### Tuning the volume per atom of In2Ni3Sb2 (C2/m) through the biaxial strain in the (001) plane

The question was which biaxial strain in the (001) plane brings the volume per atom of In2Ni3Sb2 (C2/m) to 17.946 Å³, give or take 0.040 Å³. I answered it with PBEsol runs in VASP. Keep in mind that the settings are limited to -1.5, 0, +1.5 and +3 %.

The starting point was +3 %, which gave 18.263 Å³. We are too high at this point. It is known that stretching a crystal usually gives it more volume. That points to +1.5 %, which gives 17.944 Å³. This lies within the tolerance of the target. The search took two runs. Interpolating between runs, exactly 17.946 Å³ would be reached at about +1.51 %.